## Which pressure gives PbTiO3 (cubic perovskite) the wanted density

I looked for the pressure at which the density of PbTiO3 (cubic perovskite) comes to 9.09 g/cm³, within 0.05 g/cm³, using PBEsol in the unnamed plane-wave code. The available settings for runs are -2, -1, 0, 0.9, 2.1, 4.5, 9, 15 and 22.5 GPa, and no others.

The first run, at -1 GPa, gives 8.32 g/cm³. The value so far is too low. Since pressure raises the density, the next run was 4.5 GPa, which gave 8.55 g/cm³. Drawing a straight line through the last two results puts the target near 17.41 GPa. I ran the nearest setting, 15 GPa, and got 8.94 g/cm³. A straight line through the last two runs reaches the target at about 19.04 GPa. The nearest available setting is 22.5 GPa, which gives 9.20 g/cm³. The search ends without a setting inside the tolerance. 15 GPa and 22.5 GPa are neighbours, and 9.09 g/cm³ falls between their results, yet both miss it. 22.5 GPa comes closest with 9.20 g/cm³. Interpolating linearly between the two gives about 19.33 GPa for 9.09 g/cm³.